## Pressure needed for a target mean nearest-neighbour distance in BiSbTe3 (P3m1)

At which pressure does BiSbTe3 (P3m1) have a mean nearest-neighbour distance of 3.054 Å, within 0.001 Å? To be answered by r2SCAN+D3(BJ) calculations in GPAW 26.7.0. Runs are available only at 0, 0.5, 1 and 2 GPa.

First run at 0 GPa gives 3.060 Å. Value so far is too high. Since pressure usually brings the atoms closer together, the next setting is 1 GPa, which gives 3.048 Å.

Estimate by straight line: 0.50 GPa. Next run at 0.5 GPa: 3.054 Å. That meets the tolerance. No further runs needed.